At what strain along [111] under uniaxial stress does the density of Si3N4 (I-43d) reach 3.53 g/cm³, within 0.01 g/cm³? Calculations with LDA in VASP answer this. Calculations can be run at -2, -1, 0, +1 and +2 % and at no other settings.

The search starts at 0 %. The result there is 3.51 g/cm³. The value so far is too low. It is known that stretching a crystal usually lowers its density. The next setting is therefore -2 %. It gives 3.56 g/cm³.

The next setting comes from a straight line through the last two runs, which gives about -0.8 %. The nearest available choice is -1 %. The run there gives 3.53 g/cm³. The result meets the target within the tolerance. No further runs are needed.